# BaHfSi3O9 (P-6c2): setting the mean nearest-neighbour distance by biaxial strain in the (0001) plane

For BaHfSi3O9 (P-6c2), we search for the biaxial strain in the (0001) plane that gives a mean nearest-neighbour distance of 1.744 Å, with a tolerance of 0.001 Å. The calculations use PBEsol in VASP 6.6.1. The settings we are able to run are -0.8, 0, +0.8 and +1.6 %, and no others.

The first run, at +0.8 %, gives 1.741 Å. A value that is too low has to be corrected, and because stretching a crystal usually moves its atoms apart, the correction means going to +1.6 %. That run gives 1.744 Å. That falls within the tolerance, so the search is finished.